**Adjusting biaxial strain in the (0001) plane to reach a chosen maximum zone-centre phonon frequency without LO shift in WMoS4 (P-6m2)**

The question is at which biaxial strain in the (0001) plane the maximum zone-centre phonon frequency without LO shift of WMoS4 (P-6m2) comes to 475 cm⁻¹, within 1 cm⁻¹. The runs use PBE+D3(BJ) in VASP. Runs are possible only at -2, -1, 0, +1 and +2 %.

Start at 0 %. The run gives 467 cm⁻¹.
Below the target. One point gives no direction. Second run at −1 %: 471 cm⁻¹.
A straight line through the last two runs reaches the target at about −2.0 %. The nearest available setting is −2 %. It gives 475 cm⁻¹.
This lies within the tolerance. The search is complete after three runs.